## Finding the biaxial strain in the (001) plane that gives Bi3SbTe6 (R3m) a chosen in-plane stress

Goal: an in-plane stress of 0.276 GPa for Bi3SbTe6 (R3m), within 0.070 GPa, by choosing the biaxial strain in the (001) plane. Method: PBE+D3(BJ), run in VASP 6.6.1. Runs are available only at -1, -0.5, +0.5 and +1 %.

The search starts at -1 %, which gives -0.685 GPa.

So far the value is too low. We know that more stretching needs more tensile stress. The search therefore moves to -0.5 %. The result is -0.344 GPa.

A straight line through the last two runs reaches the target at about +0.41 %. The nearest available setting is +0.5 %. It gives 0.301 GPa.

The result is close enough to 0.276 GPa. The search is complete after three runs.

All runs so far are collected below in the order in which they were carried out.

```
strain (%)  in-plane stress (GPa)
-1                         -0.685
-0.5                       -0.344
0.5                         0.301
```